For Cs (bcc), the pressure giving a volume per atom of 28.3 Å³ within 1.0 Å³ is sought by calculation (PBEsol, the unnamed code). Available settings for the runs: 0, 4.5, 15 and 22.5 GPa. No other values can be run.

Initial setting 0 GPa. Result: 108.6 Å³. So far the value is too high. The next run uses 15 GPa, chosen because pressure lowers the volume per atom. It gives 28.9 Å³. That meets the target 28.3 Å³ within tolerance. Search stopped after two runs.